## The maximum zone-centre phonon frequency without LO shift across crystals with the zinc-blende structure and how to locate a target value

Among 12 crystals with the zinc-blende structure, we look for a maximum zone-centre phonon frequency without LO shift of 260.0 cm⁻¹, within 10.0 cm⁻¹. The maximum zone-centre phonon frequency without LO shift of each candidate is calculated in turn, with MACE-MPA-0+D3(BJ) in MACE. The mean atomic mass of all candidates is known beforehand and is given in the table.

```
candidate  mean atomic mass (u)
GaP                       50.35
InAs                      94.87
GaAs                      72.32
GaSb                      95.74
MgS                       28.18
InP                       72.90
BAs                       42.87
MgSe                      51.64
HgS                      116.33
AlSb                      74.37
SiC                       20.05
ZnSe                      72.18
```

The search is guided by a trend seen in earlier results for crystals with the zinc-blende structure, where a higher mean atomic mass mostly goes with a lower maximum zone-centre phonon frequency without LO shift. The search starts at GaP, and the maximum zone-centre phonon frequency without LO shift we obtain is 341.8 cm⁻¹. Too high. We therefore choose ZnSe, with a higher mean atomic mass of 72.18 u, and obtain 205.4 cm⁻¹. The result is below the target, so the next candidate should have a lower mean atomic mass. We take MgSe, whose mean atomic mass is 51.64 u, and get 265.4 cm⁻¹. MgSe meets the target with 265.4 cm⁻¹, after three runs.